Matching a specified effective electron mass among crystals that contain tin

Using FLEUR MaX-R8.1 and PBE, the effective electron mass is calculated for candidates from a set of 8 crystals that contain tin, one at a time, until a value within 0.010 mₑ of 0.473 mₑ is found. Structures used in these calculations had been relaxed with r2SCAN. Table: band gap of each candidate, taken from earlier calculations.

| candidate | structure | band gap (eV) |
|---|---|---|
| HfSnC2 | P-4m2 | 0.598 |
| Zn2SnO4 | Pbam | 1.390 |
| Rb2SnCl6 | Fm-3m | 2.562 |
| CsSnI2Cl | P4/mmm | 0.352 |
| SrCaSn2O6 | Fm-3m | 1.578 |
| CaSnO3 | cubic perovskite | 1.847 |
| SrSn2PbO6 | Fm-3m | 1.433 |
| HfSnSO2 | P4/mmm | 0.732 |

Selection rule, valid for crystals that contain tin: a larger band gap mostly indicates a larger effective electron mass, according to earlier results.

The search begins with SrSn2PbO6, which gives 0.225 mₑ. The value is too low. Rb2SnCl6, with its larger band gap of 2.562 eV, is calculated next and yields 0.508 mₑ. Above target. Selecting a smaller band gap: CaSnO3, band gap 1.847 eV, result 0.226 mₑ. Search terminated without result. From the results so far and the search rule, the sought crystal should have a band gap between 1.847 eV and 2.562 eV. None of the untried candidates falls in this interval. Closest value obtained: 0.508 mₑ, for Rb2SnCl6.